**Finding the biaxial strain in the (001) plane at which WSi2 (I4/mmm) reaches a chosen c-axis Drude plasma energy**

Using the unnamed code and PBEsol, we look for the biaxial strain in the (001) plane at which the calculated c-axis Drude plasma energy of WSi2 (I4/mmm) equals 3.30 eV, allowing a deviation of 0.02 eV. Only -2.25, -1.5, -0.75 and 0 % are available as settings for the runs, and any answer must be chosen from among them.

We begin with a run at 0 %, which gives 3.07 eV.

Run one took an extreme setting and fell short. Settings on one side are all that is left. Trying -0.75 % gives 3.18 eV.

A linear estimate from the last two runs puts the target at roughly -1.57 %. The nearest setting available is -1.5 %, which gives 3.29 eV.

This meets the target of 3.30 eV within the tolerance, and the search is complete.